Goal: find the biaxial strain in the (0001) plane at which the in-plane stress of GeSb2Te4 (R3m) reaches 1.8 GPa, within 0.2 GPa. We run rev-vdW-DF2 calculations in VASP. We can run the calculations only at -3, -1.5, +1.5 and +3 %.

We start at +1.5 % and get 1.0 GPa. The current value is too low. Because more stretching needs more tensile stress, the search continues with +3 % and gets 1.9 GPa. This is within the tolerance, so the search stops here. We interpolate between runs and find that exactly 1.8 GPa corresponds to about +2.83 %.